The aim is to find the biaxial strain in the (001) plane that gives Ru5Si3 (Pbam) a density of 9.593 g/cm³, to within 0.010 g/cm³. Runs with PBEsol in VASP settle the question. Runs are available only at the following settings: -0.8, 0, +0.8 and +1.6 %.

At +1.6 %, the starting point, the result is 9.424 g/cm³.
The value so far is too low. Since stretching a crystal usually lowers its density, the next setting to try is 0 %, and it gives 9.592 g/cm³.
That is within the tolerance of the target, so the search ends after two runs in total.